The task is to find the biaxial strain in the (0001) plane that gives WMoO4 (P-6m2) a mean nearest-neighbour distance of 2.0393 Å, to within 0.0010 Å. The mean nearest-neighbour distance is calculated with PET-OMat-S+D3(BJ) in UPET 0.3.1. Runs are possible at -3, -2, -1 and 0 % and at no other setting.

We begin at 0 %. The result is 2.0559 Å. At this stage the value is too high. Because stretching a crystal usually moves its atoms apart, the search moves to −1 %. The result is 2.0473 Å.

A straight line through the last two runs reaches the target at about −1.9 %. The nearest available setting is −2 %, and it gives 2.0391 Å. With 2.0391 Å, the run at −2 % satisfies the target of 2.0393 Å.

The table below lists all runs described above in the order in which they were made.

```
strain (%),mean nearest-neighbour distance (Å)
0,2.0559
-1,2.0473
-2,2.0391
```